This section asks which share of Ni replaced by Co gives Ni3AuSn4 (P2/m) a formation energy of −0.289 eV/atom, within 0.008 eV/atom, and answers it with PBEsol calculations in GPAW. Calculations can be done at 0, 33.3, 66.7 and 100 % and at no other setting.

At 33.3 %, the first run gives −0.243 eV/atom. Too high as it stands, the result leaves the direction open, so a second run is made at 66.7 %, giving −0.175 eV/atom. A linear estimate from the last two runs puts the target at about 11 %. The nearest available setting, 0 %, gives −0.286 eV/atom. This agrees with −0.289 eV/atom to within the tolerance, and the search is complete.